For Hf4Se7S (P3m1), the biaxial strain in the (0001) plane giving a density of 7.228 g/cm³, within 0.020 g/cm³, was sought. The runs used rev-vdW-DF2 in VASP 6.6.1. Runs were available for -1, 0, +1 and +2 %, and only for these.

At 0 %, the starting point, the result was 7.346 g/cm³. It is known that stretching a crystal usually lowers its density. With the value too high, +2 % was chosen next and gave 7.127 g/cm³. From the last two runs, a linear estimate placed the target near +1.1 %. Since +1 % was the closest available setting, it was used, giving 7.234 g/cm³. This lay close enough to 7.228 g/cm³, and the search was ended after three runs.